At what pressure does ZrTa2N3 (C2/m) have a volume per atom of 11.010 Å³, within 0.020 Å³? Calculations with PBE in VASP 6.6.1 answer this. Of all possible settings, only 0, 2.5, 5 and 10 GPa are covered by calculations.

The first run, at 0 GPa, gives 11.191 Å³.

It is known that pressure lowers the volume per atom. With the current value too high, the next run uses 5 GPa and yields 11.011 Å³. Here the result is close enough to 11.010 Å³ to fall within the tolerance, which ends the search.